Among 12 films with (010) faces, we look for one whose ionisation energy comes to 6.68 eV, with a tolerance of 0.20 eV. We compute the ionisation energy candidate by candidate, using PBEsol in VASP. The following table shows the band gap of the candidates, which earlier calculations provide.

```
candidate        crystal structure                     film  band gap (eV)
AlGa2AsP2(010)                Imm2                    7.8 Å            1.0
SnO2(010)                     Pbca                    4.8 Å            2.4
Na2PbO2(010)            P2_12_12_1                   13.5 Å            2.2
GaAlN2(010)                 Pmc2_1                   16.3 Å            2.4
GeSnS2(010)                     Cm                    7.8 Å            0.8
CaF2(010)                     Pnma                    7.1 Å            6.7
Si4GeC3(010)                    Cm                    6.4 Å            0.6
Ga4InAs2P3(010)                 Cm                    5.9 Å            0.3
Sn2PbO3(010)                P2_1/m                    3.9 Å            1.6
PbF2(010)                     Pnma                    7.7 Å            4.4
BaGa2As2(010)               P2_1/c                    4.9 Å            0.6
ZnCdSnO4(010)                    –  10 Å, Zn at the surface            1.0
```

Earlier results show a trend for films with (010) faces. When their band gap is larger, their ionisation energy is mostly higher as well, so I let this guide the choice.

We start with Sn2PbO3(010), whose ionisation energy comes out at 4.99 eV. Since the last value is too low, the next candidate is PbF2(010), with a larger band gap of 4.4 eV. We obtain 6.62 eV. This matches 6.68 eV within the tolerance, so the search ends here after two runs.